## Finding the right pressure for the lattice parameter a of Nb (bcc)

To find the pressure at which Nb (bcc) has a lattice parameter a of 3.2246 Å (within 0.0030 Å), I did a series of PET-OMAD-S runs with UPET. Bear in mind that the only settings available for runs are 0, 2, 4, 6 and 8 GPa.

At 0 GPa, the starting point, the result was 3.2736 Å. So far the value had come out too high. As pressure usually shortens the lattice parameters, the sensible next step was 4 GPa, and that run gave 3.2453 Å. Drawing a straight line through the last two results gives about 6.9 GPa for the target. The closest setting I could use was 6 GPa, and there the result was 3.2321 Å. A straight line through the last two runs reaches the target at about 7.1 GPa. The nearest available setting is 8 GPa, which gave 3.2196 Å. None of the available settings gets within the tolerance. The target of 3.2246 Å sits between the results for 6 GPa and 8 GPa, adjacent settings, and the better of them is 8 GPa with 3.2196 Å. A linear interpolation suggests the target would be reached at about 7.2 GPa.

All the runs are set out below in chronological order.

| pressure (GPa) | a (Å) |
|---|---|
| 0 | 3.2736 |
| 4 | 3.2453 |
| 6 | 3.2321 |
| 8 | 3.2196 |